This report tracks a search for the strain along [0001] under uniaxial stress that brings the uniaxial stress of Ru6WMo (P-6m2) to 9.355 GPa within 0.900 GPa, using PET-OMAD-S in UPET 0.3.1. Only the settings -2, -1, +1 and +2 % are available for runs.

At +1 %, the first run gives 4.721 GPa.

The value so far is too low. Since more stretching needs more tensile stress, the next run used +2 %, which gave 9.232 GPa.

The result meets the target of 9.355 GPa within tolerance, and the search is complete.